Calculations with r2SCAN in VASP serve to find the strain along [1-100] under uniaxial stress that brings the volume per atom of Hf3Nb2N5 (R-3m) to 11.134 Å³, to within 0.005 Å³. Calculations are available only at -1, -0.5, 0, +0.5 and +1 %, so the answer must be chosen from these settings.

The first run, at 0 %, gives 11.183 Å³. Because stretching a crystal usually gives it more volume, a value that is too high calls for a move to -1 %. That setting gives 11.136 Å³. At -1 %, the result of 11.136 Å³ is close enough to 11.134 Å³. In total the search took two runs.